### Candidates for a target formation energy among crystals that contain germanium

This section searches 13 crystals that contain germanium for one with a formation energy of -1.1199 eV/atom to within 0.1000 eV/atom, calculating the formation energy of each candidate in turn with PBEsol in Quantum ESPRESSO 7.5. The candidates and their mean nearest-neighbour distance, taken from earlier calculations:

| candidate | structure | mean nearest-neighbour distance (Å) |
|---|---|---|
| TiGeO4 | I-4m2 | 1.9022 |
| ZnCo2Ge | Heusler | 2.4459 |
| HfSi2GeO8 | P-1 | 1.8096 |
| Hf2GeN4 | Pm | 1.9471 |
| CsRb5Au2Ge8 | Pmm2 | 2.8908 |
| Cr3Ge | Cmmm | 2.4108 |
| Pt2Ge | P-62m | 2.4819 |
| HfSi2GeO8 | Cmm2 | 1.8208 |
| Si2GeSnO8 | Pmmm | 1.8255 |
| TiGeO4 | I4_1/a | 1.8170 |
| Ru4GeP | P4mm | 2.3220 |
| SiGeC2O8 | P1 | 1.4558 |
| TiNi3Si3Ge | Pm | 2.3564 |

Trend for crystals that contain germanium from earlier results: larger mean nearest-neighbour distance, mostly higher formation energy. The search follows this trend.

1. First, Pt2Ge is calculated, giving -0.3763 eV/atom.
2. The value is above the target. The next candidate, Ru4GeP, has a smaller mean nearest-neighbour distance (2.3220 Å) and gives -0.1202 eV/atom.
3. Contrary to the rule, Ru4GeP lies further from the target than the previous candidate, so the mean nearest-neighbour distance does not determine the result alone. Since the result exceeds the target, the search turns to Hf2GeN4, whose mean nearest-neighbour distance is smaller, at 1.9471 Å. Its result is -1.0742 eV/atom.

The search is complete after three runs: Hf2GeN4 gives -1.0742 eV/atom.